The aim was to find the pressure at which the volume per atom of LiNbO3 (R-3c) reached 10.562 Å³, within 0.040 Å³. This was answered with PBEsol calculations in Quantum ESPRESSO 7.5. The set of settings was fixed in advance at 0, 4, 8, 12 and 16 GPa, so runs could be made at these values only.

A first run at 12 GPa gave 9.902 Å³. So far the value had been too low. It is known that pressure lowers the volume per atom. On that basis 4 GPa was chosen next, and it gave 10.328 Å³.

The last two runs, joined by a straight line, met the target near -0.4 GPa. The next run used 0 GPa, as near as was available, and gave 10.585 Å³. That met the target of 10.562 Å³ within the tolerance, so the search stopped.